**Al3InP4 (Pm): adjusting the pressure to set the volume per atom**

To find the pressure at which Al3InP4 (Pm) has a volume per atom of 21.45 Å³ (within 0.02 Å³), I ran PBEsol calculations in VASP. The set of possible settings is fixed: 0, 0.5, 1 and 1.5 GPa.

A first calculation at 0 GPa returns 21.58 Å³. So far the value is too high. The next setting follows from the fact that pressure lowers the volume per atom, which points to 0.5 GPa. Its result is 21.45 Å³. That is within the tolerance, so the search stops here.